Locating a target Young's modulus among crystals of three elements

One candidate at a time, the Young's modulus of 10 crystals of three elements is calculated with PBE in SIESTA until one lies within 6 GPa of 179 GPa.

Listed below is the volume per atom of every candidate, as obtained in earlier calculations.

```
candidate         structure  volume per atom (Å³)
NaSbF6                Fm-3m                  19.2
RbKH2                  R-3m                  25.5
MgZnO2                P-4m2                  12.4
Li2CuS2               P-4m2                  17.4
Cu4Br3Cl              Pm-3m                  19.4
KMnF3      cubic perovskite                  15.0
Li4I3Br               Pm-3m                  25.7
HfCuN2                 P3m1                  12.0
ScInO3                  R3c                  12.7
MgHgS2                P-4m2                  24.6
```

The choice draws on earlier results for crystals of three elements: those with a larger volume per atom mostly show a lower Young's modulus.

Starting with MgHgS2, the calculation gives 40 GPa.

This is too low, so a crystal with a smaller volume per atom is next: HfCuN2, with 12.0 Å³. It gives 174 GPa.

That value lies close enough to 179 GPa, and this crystal ends the search after two runs.